This part of the work searches over thickness of a film with (001) faces for Fe (bcc) until its density of states near the Fermi level matches 1.135 states/eV per atom to within 0.010 states/eV per atom, using PBE calculations in GPAW 26.7.0. Runs are only possible at 4.2, 9.9, 15.6 and 21.2 Å.

We started at 4.2 Å and got 1.247 states/eV per atom. A value that is too high from the very end of the range narrows things down to one side. Our next run therefore used 15.6 Å, and it returned 1.077 states/eV per atom. The target sits between the values at 4.2 Å and 15.6 Å. A run at 9.9 Å, between those two, gives 1.139 states/eV per atom. That does it. At 9.9 Å the result is 1.139 states/eV per atom, which meets the target of 1.135 states/eV per atom, after three runs in total.

Below is the complete list of runs, kept in the order they were made.

```
thickness (Å)  DOS within 0.2 eV of the Fermi level (states/eV per atom)
4.2                                                                1.247
15.6                                                               1.077
9.9                                                                1.139
```